We are looking for a crystal among 15 films that contain phosphorus whose ionisation energy is 5.753 eV to within 0.050 eV. The ionisation energy is calculated for one candidate after another, using PBE+D3 in CP2K 2026.2. Keep in mind that a different method, PBEsol, was used to relax the crystal structures before these calculations were done. The following table gives, for each candidate, the band gap found in earlier calculations.

| candidate | crystal structure | film | band gap (eV) |
|---|---|---|---|
| MgGeAsP(11-20) | R3m | 4.0 Å | 1.311 |
| Al2BP3(100) | I-4m2 | 7.2 Å | 0.290 |
| BaLiGaP2(100) | I-4m2 | 4.0 Å | 1.003 |
| Na3PS4(001) | I-43m | 17.3 Å | 2.358 |
| GaIn4As3P2(11-20) | R3m | 8.4 Å | 1.095 |
| Al2Ga3P5(11-20) | R3m | 7.7 Å | 1.282 |
| AlB2PN2(100) | Imm2 | 5.3 Å | 0.412 |
| Al2InP3(11-20) | P3m1 | 4.0 Å | 2.188 |
| Al4InP5(11-20) | R3m | 7.8 Å | 1.387 |
| Hg2P3Cl(001) | C2/c | 11.2 Å | 0.351 |
| Al5As4P(11-20) | R3m | 8.0 Å | 1.183 |
| In3Sb2P(10-10) | – | 12 Å, P at the surface | 0.421 |
| Al2AsP(11-20) | R3m | 13.8 Å | 0.909 |
| GaIn4As2P3(11-20) | R3m | 8.3 Å | 1.190 |
| Al5As2P3(100) | Imm2 | 7.9 Å | 1.346 |

Among films that contain phosphorus, earlier results show that the ionisation energy is mostly higher when the band gap is larger. This guided which candidate we tried. The first candidate is MgGeAsP(11-20), and its ionisation energy comes out as 5.659 eV. Since we are below the target, we look for a larger band gap. For Al4InP5(11-20) it is 1.387 eV, and the result is 5.727 eV. This crystal fulfils the target of 5.753 eV. It is the one we were looking for, found after two runs.